To pin down the biaxial strain in the (0001) plane at which Mo2TeSe2S (P3m1) had an in-plane stress of −3.5 GPa, within 0.4 GPa, a series of PBE+D3(BJ) runs was made in VASP. Only a fixed set of settings was available for the simulations: -1.6, -0.8, +0.8 and +1.6 %.

The first run, at +1.6 %, gave 3.3 GPa. With the current value too high, the search drew on a basic fact: more stretching needs more tensile stress. Following it, the next run was made at +0.8 % and gave 1.7 GPa. Fitting a straight line to the last two runs gave an estimate of about −1.80 %. The closest available setting was −1.6 %, and it yielded −3.7 GPa. This matched −3.5 GPa closely enough, and the search was complete.